Exercise: find the biaxial strain in the (0001) plane for which the volume per atom of In3Ni2 (P-3m1) equals 17.714 Å³ to within 0.050 Å³. We use PET-OMat-S, as implemented in UPET. The allowed settings are -2, -1, 0, +1 and +2 %, and no others.

A first calculation at 0 % yields 18.181 Å³. We have a value that is too high. It is known that stretching a crystal usually gives it more volume. That points the search toward -1 %. With -1 % we obtain 17.933 Å³. A straight line through the last two runs reaches the target at about -1.9 %. The nearest available setting is -2 %. It gives 17.702 Å³. The tolerance is met. The search took three runs.